This search targets a band gap of 2.83 eV, within 0.01 eV, for Cd3Br4F2 (I4/mmm). The variable is the biaxial strain in the (001) plane, and HSE06@PBE calculations in GPAW supply each value. Before these calculations, the crystal structures had been relaxed with PBEsol. We restrict the runs to 0, +0.8, +1.6 and +2.4 %, and no intermediate settings are computed.

The search starts at 0 %, where the result is 2.99 eV.

With the first run at the edge of the range and its value too high, every remaining candidate lies on one side. The search turns to +0.8 % and obtains 2.94 eV.

From the last two runs, a linear estimate gives about +2.56 %. The nearest setting we can use is +2.4 %, which yields 2.84 eV.

With this result inside the tolerance, the search concludes.